To identify a crystal with a band gap of 0.401 eV (tolerance 0.100 eV) among 9 crystals of space group P-4m2, candidates were calculated sequentially with HSEsol in VASP 6.6.1. Geometry relaxation had been carried out with PBEsol and was not repeated here. Candidates and their known mean atomic masses:

| candidate | mean atomic mass (u) |
|---|---|
| MgZnO2 | 30 |
| Be2TeSe | 56 |
| ZrHf2TiO8 | 52 |
| In2SbP | 96 |
| Pb2TeSe | 155 |
| Gd2O3 | 72 |
| ZrHfO4 | 56 |
| AlBN2 | 16 |
| ScInN2 | 47 |

The selection uses a trend from earlier results for crystals of space group P-4m2: where the mean atomic mass is higher, the band gap is mostly smaller.

1. The search starts with AlBN2, which gives 4.313 eV.
2. Too high. Moving to a higher mean atomic mass, the next run is In2SbP (mean atomic mass 96 u), with a result of 0.360 eV.

The crystal therefore matches the target, and no further candidates are needed.